# Searching among crystals that contain gallium for a crystal with a chosen effective electron mass

Target for this search: an effective electron mass of 0.36 mₑ, within 0.01 mₑ, among 11 crystals that contain gallium. Candidates are calculated in turn with PBE in CP2K. As input, the calculations used structures previously relaxed with PBEsol.

From earlier calculations, minimum direct gap is already known for each candidate:

\begin{tabular}{lr}
\hline
candidate & minimum direct gap (eV) \\
\hline
YAl4GaN6 (Cm) & 3.0 \\
AlGa4Sb5 (I-4) & 0.4 \\
ScAlGa2O6 (R3) & 4.2 \\
Ga7As3P4 (Cm) & 1.2 \\
Ga3InN4 (Amm2) & 0.8 \\
GaInO3 (R32) & 1.8 \\
GaCuSeS (Cc) & 0.5 \\
AlGaIn2O6 (P-6m2) & 2.2 \\
Ga5As4P (R3m) & 0.6 \\
Sc2GaIn3N6 (Cm) & 1.4 \\
AlGa4In2P7 (Imm2) & 1.4 \\
\hline
\end{tabular}

Among crystals that contain gallium, a larger minimum direct gap has mostly gone with a larger effective electron mass in earlier results, and the choice here follows this.

Starting with Ga5As4P, the calculation gives 0.04 mₑ.

Since the result is too low, ScAlGa2O6 is chosen next for its larger minimum direct gap of 4.2 eV, and it gives 0.36 mₑ.

Being within the tolerance, this crystal concludes the search.